Runs with PET-OMAD-S in UPET determine the strain along [001] under uniaxial stress at which TiMo (Cmmm) has a minimum optical phonon frequency of 174.0 cm⁻¹, within 0.7 cm⁻¹. Only the settings -1.5, 0, +1.5 and +3 % are available for this search.

The initial setting is 0 %, and the result is 178.7 cm⁻¹. Too high so far. Since one run cannot show the direction, the search tries +3 % next, which gives 169.0 cm⁻¹. A straight line through the two latest results meets the target near +1.5 %. The closest available setting is +1.5 %, which gives 173.6 cm⁻¹. This result is close enough to 174.0 cm⁻¹, and the search ends after three runs.